KH (rock salt): the strain along [111] under uniaxial stress required for a specified volume per atom

The question addressed here was at which strain along [111] under uniaxial stress the volume per atom of KH (rock salt) would equal 22.320 Å³ to within 0.030 Å³. It was answered with optB88-vdW calculations in CP2K 2026.2. The grid of settings comprised -2, -1, 0, +1 and +2 % only.

At 0 %, the initial calculation yielded 22.069 Å³. The value obtained so far was too low. Since stretching a crystal usually gives it more volume, the next run used +1 %, which gave 22.196 Å³. A straight line through the last two runs reached the target at about +2.0 %. The nearest available setting was +2 %, which gave 22.333 Å³. The value was within the tolerance, and the search was complete after three runs.